Among 14 crystals that contain boron, the aim is to find a crystal with a minimum direct gap of 0.9 eV, within 0.2 eV. Each candidate is calculated in turn, using LDA in CP2K. The geometries entering the workflow had already been relaxed using r2SCAN, not the method of the property calculations. Each candidate's mean atomic mass is already known and serves as a guide. The values are listed below.

```
candidate	structure	mean atomic mass (u)
MgB2H8	P4_2nm	5
GaBO3	R-3c	26
GaB2N3	Imm2	22
FeBO3	R-3c	23
Y2Al3B3N8	Pm	25
Al2In2BP5	Cm	45
Al2B3N5	R3m	16
B6AsN5	Cm	17
In5BN6	P31m	56
Sc2Al3B3N8	Pm	20
AlB2N3	Cc	15
Al5BN6	P3m1	19
Ga3In2B3N8	Pm	36
In2BN3	P6_3mc	47
```

In earlier results for crystals that contain boron, crystals whose mean atomic mass is higher mostly have a minimum direct gap that is smaller, which serves as a guide for the selection.

The first calculation, for Sc2Al3B3N8, yields 2.1 eV. This is too high, so the next candidate should have a higher mean atomic mass. The choice is GaBO3, whose mean atomic mass is 26 u, and it gives 4.1 eV. Here the rule of thumb fails: GaBO3 moves the result away from the target, showing that the mean atomic mass alone does not determine it. The workflow continues with another candidate. Since the result lies above the target, a crystal with a higher mean atomic mass is taken next: In2BN3, at 47 u, which gives 0.5 eV. A linear estimate based on the last two results points to a mean atomic mass of about 45 u, so Al2In2BP5, whose mean atomic mass of 45 u is nearest among those left, is calculated next. It gives 0.9 eV. With this value the crystal meets the requirement, and no further candidates need to be calculated.